**Determination of the pressure that gives AlGaIn2S6 (P-6m2) a prescribed lattice parameter a**

The question considered here is at which pressure the lattice parameter a of AlGaIn2S6 (P-6m2) reaches 3.969 Å, to within 0.003 Å. It is answered by calculations with PBE in VASP. Only the settings 0, 0.5, 1 and 2 GPa are accessible to calculation.

Starting at 0 GPa, one obtains 3.997 Å.
The next run uses 0.5 GPa and gives 3.988 Å. This setting was chosen because the value so far was too high, and pressure usually shortens the lattice parameters.
A linear estimate from the last two results places the target near 1.56 GPa. The run is therefore made at 2 GPa, the closest setting available, and yields 3.963 Å.
Since the results at 0.5 GPa and 2 GPa lie on either side of the target, a setting between them, 1 GPa, is chosen next. The value obtained is 3.980 Å.
Between the adjacent settings 1 GPa and 2 GPa the result passes the target of 3.969 Å, yet neither falls within the tolerance. Interpolating linearly gives about 1.65 GPa as the point where the target would be reached. Of the two, 2 GPa comes closest, at 3.963 Å.